Looking for a change in volume per atom of 1.59 % within 0.10 % among 9 point defects in crystals that contain germanium, calculating one candidate at a time with rigid-ion Morse in LAMMPS.

Earlier calculations give the distance to the site's neighbours for all candidates, collected in this table.

```
candidate  crystal structure                      defect  mean distance to neighbours (Å)
ZnGeO3                   R3c  Si-doped, cell of 40 atoms                            1.863
Zn2GeSnO6                 R3  Si-doped, cell of 40 atoms                            1.864
Mg2GeSnO6                 R3  Si-doped, cell of 40 atoms                            1.856
GeSnO4                  Cmmm  Si-doped, cell of 24 atoms                            1.877
Li2GeO3               Cmc2_1  Si-doped, cell of 36 atoms                            1.614
ZrGeO4                I4_1/a                      25% Si                            1.649
GeO2                P4_2/mnm  Sn-doped, cell of 48 atoms                            2.009
CaGe2O5                 Pbam  Sn-doped, cell of 32 atoms                            2.013
MnGeO3                   R-3  Sn-doped, cell of 40 atoms                            2.015
```

Earlier results for point defects in crystals that contain germanium show that those with a larger distance to the site's neighbours mostly have a larger change in volume per atom, which helps pick the next candidate.

Si-doped GeSnO4 goes first and gives -1.29 %.

Too low, so we chose Sn-doped MnGeO3, with a larger distance to the site's neighbours of 2.015 Å. It gives 1.97 %.

Linear estimate: a distance to the site's neighbours of about 1.999 Å. The nearest remaining candidate is Sn-doped GeO2 at 2.009 Å, which gives 1.61 %.

That settles it: this is the crystal we were looking for.